From 8 crystals of space group Cmmm, find one with a band gap of 1.685 eV, to within 0.030 eV. Candidates are calculated singly with PBE+D3(BJ) in CP2K. Given data: the mean nearest-neighbour distance of every candidate, taken from earlier calculations.

| candidate | mean nearest-neighbour distance (Å) |
|---|---|
| SnSiO4 | 1.8476 |
| Te | 3.1617 |
| AuBiCl4 | 2.6895 |
| AuBiF4 | 2.3157 |
| AuBiBr4 | 2.8213 |
| SnTeO4 | 2.1233 |
| LaAl2 | 2.9315 |
| AuBiH4 | 1.8641 |

Earlier results for crystals of space group Cmmm show that those with a larger mean nearest-neighbour distance mostly have a smaller band gap. This guides the choice of the next candidate.

For AuBiCl4, the first candidate, the calculation gives 0.798 eV. Since the value is too low, the search moves to a smaller mean nearest-neighbour distance. The choice is SnSiO4 (1.8476 Å), which gives 1.699 eV. Here the crystal meets the target of 1.685 eV, and no further candidates need checking.